The question is at which strain along [100] under uniaxial stress the minimum direct gap of Ge2SiN4 (P2_1/m) reaches 2.88 eV, within 0.01 eV. Calculations with PBEsol in VASP answer it. Calculations are available only at -2, -1, 0, +1 and +2 %, so the answer must be chosen from these settings.

In the first run, at 0 %, the value obtained is 2.94 eV. The value is too high so far, and the direction of change is not yet known, so +1 % is tried next. The result is 2.88 eV. The target of 2.88 eV is thereby reached within the tolerance, after two runs in total.